At which biaxial strain in its plane does the band gap of CdI2 (single layer) reach 2.425 eV, within 0.008 eV? Calculations with PW91 in Quantum ESPRESSO answer this. Results can be obtained at -2, -1, 0, +1 and +2 % only.

The first run, at 0 %, gives 2.448 eV. The result lies above the target. The direction is not yet known from a single run. A second run at -1 % gives 2.409 eV. The settings -1 % and 0 % are neighbours. The target 2.425 eV lies between their results. Neither result is within the tolerance. The closest is -1 %, with 2.409 eV. A straight line between the two results reaches 2.425 eV at about -0.6 %.